Determination of the share of In replaced by Al required for a target mean nearest-neighbour distance in In3SbAs2 (I-4m2)

The share of In replaced by Al at which the mean nearest-neighbour distance of In3SbAs2 (I-4m2) reaches 2.56 Å, within 0.01 Å, was determined from SevenNet-l3i5 calculations performed with SevenNet 0.13.0. The available settings are restricted to 0, 16.7, 66.7, 83.3 and 100 %.

At 0 %, a value of 2.73 Å was obtained.

The first run sat at the edge of the available settings and exceeded the target. The search therefore moved inward to 66.7 %, where the result was 2.58 Å.

Linear estimation from the last two runs gives approximately 76 %. The calculation was therefore performed at 83.3 %, the nearest setting available, and gave 2.56 Å.

The target of 2.56 Å is thus met within the tolerance, and the search was concluded after three runs.

The table below gives all of the preceding runs, arranged in the order of their execution.

```
share replaced (%)  mean nearest-neighbour distance (Å)
0                                                  2.73
66.7                                               2.58
83.3                                               2.56
```